This search looks for a crystal among 14 crystals that contain gallium whose volume per atom comes to 24.79 Å³, to within 0.40 Å³. Each is calculated in turn with MS-B86bl in VASP 6.6.1.

Available beforehand: mean atomic mass for every candidate.

| candidate | mean atomic mass (u) |
|---|---|
| Ga2InAsP2 (I-4m2) | 65.19 |
| YGaCO (P6_3mc) | 46.66 |
| Ga4AsN3 (P-43m) | 49.48 |
| GaCuS2 (I-42d) | 49.35 |
| GaAs (rock salt) | 72.32 |
| GaInAs2 (P4/mmm) | 83.60 |
| Ga2InBi2As (I-4m2) | 124.52 |
| Ga4As3N (P-43m) | 64.71 |
| GaCuSeS (Cc) | 61.08 |
| Ga2AsN (P-4m2) | 57.09 |
| GaCuSe2 (I-42d) | 72.80 |
| GaTe (rock salt) | 98.66 |
| Ga2Cu2Se3S (C2) | 66.94 |
| GaN (zinc blende) | 41.87 |

Among crystals that contain gallium, earlier results link a higher mean atomic mass to a larger volume per atom in most cases. The search uses this to pick the next candidate.

1. Starting with GaInAs2, the volume per atom comes out as 21.21 Å³.
2. Result too low. Next candidate GaTe, mean atomic mass 98.66 u, higher than before. Result 24.93 Å³.

This crystal is the one the search was looking for.